# How the pressure sets the band gap of Sr2HfTiO6 (P4/mmm)

The aim here is to find the pressure at which Sr2HfTiO6 (P4/mmm) has a band gap of 2.904 eV, give or take 0.010 eV, using calculations with mBJ in VASP. The crystal structures had already been relaxed with PBE before these calculations were made. The choice is limited, as the calculations can be carried out only at 0, 3, 6 and 9 GPa.

Starting at 9 GPa, we obtain 2.923 eV. The search began at an extreme setting, and the result came out too high. That leaves settings on one side only. Trying 3 GPa next gives 2.808 eV. With the target caught between the runs at 3 GPa and 9 GPa, the natural next step is 6 GPa, between the two, which yields 2.868 eV. Neither 6 GPa nor 9 GPa will do, although the target of 2.904 eV sits between their results. These are neighbouring settings, so nothing in between is available. The best that can be offered is 9 GPa, at 2.923 eV, while a linear estimate places the ideal setting near 8.0 GPa.